The aim is to locate the share of Br replaced by Cl for which CsSnBr3 (Pnma) has a density of 4.13 g/cm³, accurate to 0.03 g/cm³, and unnamed-code calculations at the HSE06 level serve this purpose. Only the settings 0, 16.7, 58.3, 91.7 and 100 % are accessible to the calculations, which restricts the comparison to these points.

Starting at 91.7 %, one obtains 3.62 g/cm³. The result falls short of the target, but one run alone does not reveal which way to move, so a further calculation at 16.7 % follows and gives 4.12 g/cm³. This lies within the tolerance, and the search ended there.